Among 14 films that contain tungsten, I am looking for one with a density of states near the Fermi level of 1.02 states/eV per atom, within 0.03 states/eV per atom. I calculate the density of states near the Fermi level one candidate at a time with PBE in GPAW.

Before choosing, I collected the mean nearest-neighbour distance of each candidate from earlier calculations, as shown in the following table.

```
candidate	crystal structure	film	mean nearest-neighbour distance (Å)
TaWMo2(110)	Heusler	9.1 Å	2.69
WN(11-20)	WC type	4.3 Å	2.11
W3Si5Ge(010)	Imm2	14.6 Å	2.59
Ta2W5Si5Ge3(110)	–	12 Å, Ta at the surface	2.58
TiTa4WC6(010)	C2/m	14.1 Å	2.16
W5Mo2(001)	C2/m	15.8 Å	2.67
NbWSi4(100)	C2/m	16.1 Å	2.60
Nb9W2(111)	–	10 Å, W at the surface	2.69
NbW2(001)	I4/mmm	19.4 Å	2.73
VWSi4(100)	C2/m	11.8 Å	2.54
WSi2(001)	I4/mmm	11.7 Å	2.58
TaWSi2Ge2(100)	C2/m	8.2 Å	2.61
WMoSi4(110)	Cmme	3.9 Å	2.41
VW(100)	Cmmm	9.3 Å	2.60
```

Earlier results for films that contain tungsten indicate that the density of states near the Fermi level tends to be higher when the mean nearest-neighbour distance is larger, so I chose candidates with this in mind.

The first candidate is VWSi4(100), with a density of states near the Fermi level of 0.64 states/eV per atom. The value is below the target. I therefore chose TaWMo2(110), with its larger mean nearest-neighbour distance of 2.69 Å, and got 0.75 states/eV per atom. Since the result is too low, I moved to NbW2(001), whose mean nearest-neighbour distance is larger at 2.73 Å. The result is 1.03 states/eV per atom. This is the crystal I was looking for, so the search ends after three runs.